At which share of Br replaced by Cl does the lattice parameter a of CrBr3 (single layer) reach 6.06 Å, within 0.03 Å? Calculations with PBEsol in GPAW answer this. The available runs use 0, 33.3, 50, 83.3 and 100 %, and nothing lies in between.

We start at 50 % and obtain 6.11 Å.

Too high, and with only one run we cannot yet choose a direction. At 33.3 %, the second run yields 6.15 Å.

A straight line through the last two runs reaches the target at about 71 %. The nearest available setting is 83.3 %, and it gives 5.97 Å.

No available setting meets the target of 6.06 Å. The neighbouring settings 50 % and 83.3 % bracket it, yet both miss the tolerance. Of the two, 50 % comes closest at 6.11 Å, and a linear interpolation places the target near 62 %.